Search for the biaxial strain in the (001) plane at which TiTaO4 (P-42_1m) reaches a target mean nearest-neighbour distance

This section describes a search for the biaxial strain in the (001) plane that brings the mean nearest-neighbour distance of TiTaO4 (P-42_1m) to 1.9682 Å, with a tolerance of 0.0010 Å. All runs use r2SCAN in VASP. Only the settings -2.25, -1.5, -0.75 and 0 % are available for runs.

The initial setting is 0 %, for which the calculation gives 1.9747 Å. The value obtained so far is too high. Since stretching a crystal usually moves its atoms apart, the next run is made with -1.5 %, which gives 1.9609 Å. The last two runs are joined by a straight line, which meets the target at roughly -0.71 %. A run at -0.75 %, the nearest available setting, yields 1.9678 Å. This is within the tolerance around the target of 1.9682 Å, and the search is ended after three runs.

The runs are summarized in the following table in chronological order.

| strain (%) | mean nearest-neighbour distance (Å) |
|---|---|
| 0 | 1.9747 |
| -1.5 | 1.9609 |
| -0.75 | 1.9678 |